This section searches 10 crystals of space group R3m for a density of 9.47 g/cm³, within 0.30 g/cm³. Each candidate is calculated in turn with r2SCAN in the unnamed code.

For every candidate, the mean atomic mass is already known. It is given in the table below.

| candidate | mean atomic mass (u) |
|---|---|
| ZrTiSi | 55.73 |
| HfNbCN | 74.35 |
| ZnAlPS | 38.85 |
| Pb4Te3Se | 161.32 |
| Ga7Sb6As | 92.40 |
| GaInGeO4 | 45.88 |
| WMoSi | 102.62 |
| ScZnAsSe | 66.06 |
| Hf2CO | 96.25 |
| HfTiCN | 63.09 |

Within crystals of space group R3m, the density is mostly higher where the mean atomic mass is higher. This rule from earlier results directs the search.

HfNbCN is calculated first. It gives 10.72 g/cm³. This result is too high. A crystal with a lower mean atomic mass is therefore next. This is HfTiCN, with a mean atomic mass of 63.09 u. It gives 9.55 g/cm³. This value is close enough to the target. No further crystal is checked.